Calculations with MACE-MPA-0+D3(BJ) in MACE are used to find the pressure at which Ta2InBiSe8 (P2) attains a change in volume per atom of -2.8 %, to within 0.2 %. Calculations are available only at the settings 0.5, 1, 1.5 and 2 GPa.

The first run, at 2 GPa, gives -4.9 %. The value from the first run, made at the end of the available range, is too low. The search accordingly moves to the settings that remain on one side, beginning with 1.5 GPa, which gives -3.9 %.

A linear estimate from the last two results places the target near 0.95 GPa. The closest setting available, 1 GPa, yields -2.8 %. With the result inside the tolerance, the search is complete after three runs.

The following table gives all runs in the order in which they were carried out.

```
pressure (GPa)  change in volume (%)
2                               -4.9
1.5                             -3.9
1                               -2.8
```